Screening crystals that contain selenium by minimum direct gap

Problem: which of 9 crystals that contain selenium has a minimum direct gap of 0.574 eV, within 0.100 eV? The minimum direct gap is calculated with PBEsol+SOC in Elk, one candidate at a time. The crystal structures were relaxed beforehand with another method, PBEsol. The table gives the known mean atomic mass of the candidates:

```
candidate             mean atomic mass (u)
Pb2SeS (P-4m2)                       131.4
Rb2Se (antifluorite)                  83.3
K2Se (antifluorite)                   52.4
BeSe (zinc blende)                    44.0
SnSe (rock salt)                      98.8
Cd2SeS (P-4m2)                        84.0
Na2Se (antifluorite)                  41.7
CdSe (zinc blende)                    95.7
Li2Se (antifluorite)                  31.0
```

Among crystals that contain selenium, a higher mean atomic mass has mostly gone with a smaller minimum direct gap in earlier results, so the search uses this as a guide.

The search begins with Li2Se, which gives 3.231 eV.

Too high. Next is SnSe, chosen for its higher mean atomic mass of 98.8 u, and it gives 0.215 eV.

Drawing a straight line through the last two results gives a mean atomic mass of about 90.7 u for the target. Next, then, is CdSe (95.7 u), with 0.355 eV.

Below the target: a lower mean atomic mass is needed, and Cd2SeS, at 84.0 u, gives 0.598 eV.

Here the crystal meets the target of 0.574 eV, and no further candidates need checking.